Pressure as a route to a target lattice parameter c in In12CuAg2Au (Pmm2)

Which pressure gives In12CuAg2Au (Pmm2) a lattice parameter c of 13.71 Å, within 0.01 Å, is determined here by calculations with PBEsol in SIESTA 5.4.2. Runs could be performed at 0, 0.5, 1 and 2 GPa and at no other settings.

To begin with, a run at 0.5 GPa gives 13.65 Å. The value so far was too low. Since pressure usually shortens the lattice parameters, the next run moved to 0 GPa, which gave 13.71 Å. Since this is within the tolerance of the target value, the search was complete after two runs.